Which of 14 crystals that contain boron has a Drude plasma energy of 2.70 eV, within 0.20 eV? We calculate the Drude plasma energy one candidate at a time with PBE in VASP. The candidates and their volumes per atom, known from earlier calculations, appear in the table.

| candidate | volume per atom (Å³) |
|---|---|
| LuNi2B2C (I4/mmm) | 10.62 |
| VB2 (P6/mmm) | 7.85 |
| ZrB (rock salt) | 14.75 |
| Sc3TlB (Pm-3m) | 20.65 |
| MoB2 (P6/mmm) | 8.82 |
| Sc2Ge2B (I4/mmm) | 19.08 |
| LuRh3B (Pm-3m) | 14.55 |
| Sc2BC2 (I4/mmm) | 11.92 |
| TaNbB4 (Immm) | 9.25 |
| Cr2AlB2 (Cmmm) | 9.47 |
| CoNiB2 (P4/mmm) | 7.84 |
| MgTiB4 (Immm) | 9.02 |
| ZrHfB4 (Immm) | 10.12 |
| MgNi3B (Pm-3m) | 11.57 |

The search relies on earlier results for crystals that contain boron, in which a larger volume per atom mostly comes with a lower Drude plasma energy.

1. Our first calculation, for MgNi3B, yields a Drude plasma energy of 3.89 eV.
2. To bring the value down, we take LuRh3B, a crystal with a larger volume per atom of 14.55 Å³. The result is 3.64 eV.
3. Too high. We therefore turn to ZrB, whose volume per atom is larger at 14.75 Å³, and obtain 6.71 eV.
4. For ZrB, the value moves the wrong way despite its volume per atom. So volume per atom is not the only factor, and the search continues. We are above the target and move to a larger volume per atom: Sc3TlB, at 20.65 Å³, yields 2.63 eV.

This crystal is the one the search looks for, so it ends here.